# Adjustment of pressure to reach a target minimum direct gap in BAs (zinc blende)

Calculations with GFN1-xTB in tblite are used to find the pressure at which the minimum direct gap of BAs (zinc blende) comes to 3.650 eV, to within 0.009 eV. Calculations are available only at 0, 2.5, 5, 7.5 and 10 GPa.

Starting at 0 GPa, the calculation gives 3.498 eV.

A value that is too low at the very edge of the range leaves only one direction open. Accordingly, 2.5 GPa is tried next, with a result of 3.545 eV.

A linear estimate from the last two runs places the target at about 8.1 GPa. The run is made at 7.5 GPa, the nearest available setting, and gives 3.634 eV.

The result approached the target without reaching it, so the search continues in the same direction. At 10 GPa the value is 3.678 eV.

Between the neighbouring settings 7.5 GPa and 10 GPa the result passes through 3.650 eV, but neither setting gives a value within the tolerance. The closest result, 3.634 eV, belongs to 7.5 GPa. A linear estimate places the target at about 8.4 GPa.